At what share of Ba replaced by Sr does Ba6GaBiO2 (P4/mmm) reach a lattice parameter a of 5.2601 Å, to within 0.0200 Å? To find out, we run r2SCAN+rVV10 calculations in the unnamed code at several settings. The settings available for a run are 0, 16.7, 50, 83.3 and 100 %, and nothing in between.

The first run, at 16.7 %, gives 5.3461 Å. This is too high. To find out which way the value moves, we make a second run at 50 % and get 5.2496 Å. Since the value is within the tolerance, the workflow stops at this point. Exactly 5.2601 Å would correspond to about 46.4 %, going by interpolation between the runs.